This section seeks the strain along [001] under uniaxial stress that brings the uniaxial stress of InP (zinc blende) to -0.70 GPa within 0.10 GPa, using a series of GFN1-xTB calculations in tblite 0.8.0. The set of settings at which calculations were possible is limited to -3, -1.5, +1.5 and +3 %.

At +1.5 %, the initial run yields 0.74 GPa. The value obtained so far is too high. Since more stretching needs more tensile stress, the next run uses -1.5 %, which gives -0.70 GPa. This lies within the tolerance around the target of -0.70 GPa, and the search ends after two runs.